Which of the crystals that contain antimony has the wanted effective electron mass

Using PBE in CP2K, we calculate the effective electron mass of 10 crystals that contain antimony one by one until one reaches 0.335 mₑ, within 0.020 mₑ. All structures were first relaxed with PBEsol. Only then were the listed properties calculated, with a different method.

For each candidate, the band gap is already known from previous calculations:

\begin{tabular}{lrr}
\hline
candidate & structure & band gap (eV) \\
\hline
LaSbO4 & Pbcn & 3.091 \\
Ca4SbAsO & I4mm & 1.151 \\
AlGaInSb3 & Cm & 0.347 \\
Li2NbSbO6 & P4/m & 1.399 \\
InAlSb2 & Cm & 0.534 \\
AlGaSbP & Pm & 0.384 \\
Li2NbSbO6 & R3 & 2.731 \\
TaSbO4F2 & I-42m & 1.733 \\
Cs4NaLiSb2Cl12 & I4/mmm & 1.039 \\
KNaSb2O6 & R3 & 2.774 \\
\hline
\end{tabular}

For crystals that contain antimony, previous results suggest a simple guide: where the band gap is larger, the effective electron mass is mostly larger as well. The candidates are picked with this in mind. For Li2NbSbO6 (R3), the first candidate, the calculated effective electron mass is 0.711 mₑ. Because this is too high, we try Cs4NaLiSb2Cl12, which has a smaller band gap (1.039 eV), and obtain 0.228 mₑ. A straight line through the last two results puts the target at a band gap of about 1.414 eV. Of the candidates left, Li2NbSbO6 (P4/m) comes nearest (1.399 eV), and it gives 0.333 mₑ. This crystal meets the target of 0.335 mₑ, and the search stops after three runs.